We have 13 films that contain sulfur, and we want the one whose surface energy comes to 0.61 J/m², give or take 0.02 J/m². Each candidate gets its own r2SCAN calculation in VASP 6.6.1.

From earlier calculations, we already know the mean nearest-neighbour distance of each candidate:

| candidate | crystal structure | film | mean nearest-neighbour distance (Å) |
|---|---|---|---|
| TlNi2S2(101) | I4/mmm | 7.1 Å | 2.3010 |
| Zn2BeSeS2(010) | Imm2 | 22.2 Å | 2.1977 |
| OsS2(100) | Pnnm | 18.0 Å | 2.2786 |
| BiS2(001) | C2/m | 4.4 Å | 2.3835 |
| Cd3Se2S(100) | I-4m2 | 6.5 Å | 2.5583 |
| ReTeS(001) | F-43m | 10.0 Å | 2.4624 |
| AlGaS3(001) | C2/m | 6.8 Å | 2.2316 |
| Cd2HgS3(11-20) | P3m1 | 8.3 Å | 2.4860 |
| CdBiS2Br(100) | C2/m | 19.9 Å | 2.6181 |
| ZnIn4P4S(11-20) | R3m | 6.2 Å | 2.4545 |
| MgPbSeS(11-20) | P-6m2 | 7.9 Å | 2.6424 |
| BeS(10-10) | wurtzite | 17.7 Å | 2.0735 |
| ZrHfS4(100) | I-4m2 | 7.6 Å | 2.4424 |

We can use a trend from earlier results: among films that contain sulfur, when the mean nearest-neighbour distance goes up, the surface energy mostly goes down. So when the surface energy should be lower, we pick a candidate whose mean nearest-neighbour distance is larger.

Starting with ZrHfS4(100), the surface energy is 0.45 J/m². As the result falls short of the target, BiS2(001), with a smaller mean nearest-neighbour distance of 2.3835 Å, is calculated next and gives 0.12 J/m². That went the wrong way: BiS2(001) took us away from the target. The mean nearest-neighbour distance is only a rough guide. As the result falls short of the target, Zn2BeSeS2(010), with a smaller mean nearest-neighbour distance of 2.1977 Å, is calculated next and gives 0.58 J/m². With the value below the target, BeS(10-10) is tried next for its smaller mean nearest-neighbour distance of 2.0735 Å. The result is 0.62 J/m². That settles it: this is the crystal we were looking for, found after four runs.